We have 12 crystals that contain bismuth, and we want to find one with a maximum zone-centre phonon frequency without LO shift of 348 cm⁻¹, within 6 cm⁻¹. The maximum zone-centre phonon frequency without LO shift is calculated with PW91 in SIESTA 5.4.2, one candidate at a time.

For each candidate, the mean nearest-neighbour distance is already known from earlier calculations. The table that follows lists them.

| candidate | mean nearest-neighbour distance (Å) |
|---|---|
| TaNbBi2 (Imm2) | 2.90 |
| Na3Bi (P6_3/mmc) | 3.21 |
| Au5Bi (R32) | 2.95 |
| Na3Bi (Fm-3m) | 3.34 |
| Y4AlPd4Bi (P4/m) | 2.85 |
| Mg3Bi2 (P-3m1) | 3.01 |
| LiBiTe2 (R-3m) | 3.07 |
| AlInBi2 (Amm2) | 3.09 |
| AlIn3BiAs3 (Amm2) | 2.67 |
| AlGaBiSb (P3m1) | 2.73 |
| LiBiO2 (I4_1/amd) | 2.39 |
| GaInBiAs (R3m) | 2.63 |

Earlier calculations on crystals that contain bismuth show a trend that guides our choice: crystals of this kind with a larger mean nearest-neighbour distance mostly have a lower maximum zone-centre phonon frequency without LO shift.

The first candidate is GaInBiAs. Its maximum zone-centre phonon frequency without LO shift comes out as 220 cm⁻¹. Too low. So the next pick has a smaller mean nearest-neighbour distance. LiBiO2, with 2.39 Å, gives 345 cm⁻¹. That is within the tolerance, which means we have found the crystal we wanted.